Calculations with PBE+D3(BJ) in the unnamed plane-wave code were run to find the share of Ga replaced by Al that brings the mean nearest-neighbour distance of Ga3Tl3TeSe5 (Cm) to 2.5186 Å, within 0.0010 Å. Runs are restricted to 0, 33.3, 66.7 and 100 %, and no intermediate settings can be computed.

The search begins at 100 %, which gives 2.5105 Å. Because the opening run already used the outermost setting and came out too low, the search could move in one direction only. The next run used 33.3 %, with the result 2.5271 Å. From a linear estimate through the last two runs, the target lies at about 67 %. The closest setting, 66.7 %, gives 2.5189 Å. This lies within the tolerance, and the search ends here.